## A screen of arsenic-doped crystals for a chosen maximum gap near the Fermi level

The task is to find, among 9 arsenic-doped crystals, a crystal with a maximum gap near the Fermi level of 1.95 eV, within 0.07 eV. Each candidate is calculated in turn with PBEsol in Quantum ESPRESSO. The table below lists the distance to the site's neighbours for every candidate, taken from earlier calculations.

| candidate | crystal structure | defect | mean distance to neighbours (Å) |
|---|---|---|---|
| Li5GaTeN2 | P4/mmm | As-doped, cell of 36 atoms | 2.78 |
| SnO2 | I4_1/amd | As-doped, cell of 30 atoms | 2.53 |
| InP | zinc blende | As-doped, cell of 32 atoms | 2.53 |
| ScTlS2 | P6_3/mmc | As-doped, cell of 32 atoms | 2.72 |
| BeCd3SeS3 | R3m | As-doped, cell of 32 atoms | 2.24 |
| TiSiC2 | P3m1 | As-doped, cell of 48 atoms | 2.34 |
| HgTe | P3_121 | As-doped, cell of 24 atoms | 2.66 |
| Zn5CdS6 | P3m1 | As-doped, cell of 36 atoms | 2.43 |
| TiP2O7 | Pa-3 | As-doped, cell of 40 atoms | 1.70 |

Among arsenic-doped crystals, a larger distance to the site's neighbours has mostly gone with a smaller maximum gap near the Fermi level in earlier results, which helps us decide what to try.

1. The search begins with As-doped SnO2, which gives 0.39 eV.
2. That is too low, so the next candidate should have a smaller distance to the site's neighbours: As-doped TiP2O7, with 1.70 Å. It gives 2.85 eV.
3. Since the result is above the target, we pick a crystal with a larger distance to the site's neighbours, namely As-doped BeCd3SeS3 (2.24 Å). It gives 1.02 eV.

After three runs, the search ends without a match. Judging by the results so far and the rule that guided the search, the crystal we want should have a distance to the site's neighbours between 1.70 Å and 2.24 Å, but none of the untried candidates falls in that range. The closest result came from As-doped TiP2O7, at 2.85 eV.